# Finding the pressure that gives La2MoN2O2 (P-6m2) a set mean nearest-neighbour distance

We want to find the pressure at which the mean nearest-neighbour distance of La2MoN2O2 (P-6m2) reaches 2.19 Å, within 0.01 Å. We answer this with calculations using PBE in the unnamed code. Only the following settings are possible for the runs: 0, 2.5, 5 and 10 GPa.

We begin with a run at 0 GPa. It gives 2.24 Å. It is known that pressure usually brings the atoms closer together. The current value is too high, so the next setting was 2.5 GPa. This run gave 2.23 Å. From the last two runs, a straight line puts the target near 12.5 GPa. We use 10 GPa, which is nearest. This gives 2.19 Å. So the target of 2.19 Å is met within the tolerance. It took three runs.